**Adjusting strain along [11-20] under uniaxial stress to reach a chosen mean nearest-neighbour distance in HfSe2 (CdI2 type)**

Goal: a mean nearest-neighbour distance of 2.6689 Å (within 0.0005 Å) for HfSe2 (CdI2 type), to be reached by adjusting the strain along [11-20] under uniaxial stress. All runs used rev-vdW-DF2 in CP2K 2026.2. The runs were limited to -1.5, -1, -0.5 and 0 %. No other settings were possible.

Run 1 was made at 0 % and gave 2.6754 Å. So far the result was too high. It is known that stretching a crystal usually moves its atoms apart. On that basis -1 % was chosen next. It gave 2.6692 Å. This result was close enough to the target of 2.6689 Å, within the tolerance, and the search was finished.